Biaxial strain in the (0001) plane required for a target band gap in Ag3AsO3 (R3c)

The aim is to find the biaxial strain in the (0001) plane at which Ag3AsO3 (R3c) has a band gap of 1.819 eV, to within 0.009 eV. Calculations were performed with PBEsol using Quantum ESPRESSO. Results exist for the settings -2, -1, 0, +1 and +2 % only. Intermediate settings were not computed.

A first calculation at +1 % gives 1.922 eV. The value is higher than required. A second run, at +2 %, is needed to see which way it changes, and it gives 1.957 eV. A linear estimate from the last two results places the target near −1.9 %. The closest setting, −2 %, gives 1.793 eV. A straight line through the last two runs reaches the target at about −1.4 %. The nearest available setting is −1 %, which gives 1.837 eV. The closest result, 1.837 eV, was obtained with −1 %, but it is not within the tolerance. Neither is the result of the neighbouring setting. The two settings, −2 % and −1 %, give values on either side of 1.819 eV, and a linear estimate places the target at approximately −1.4 %.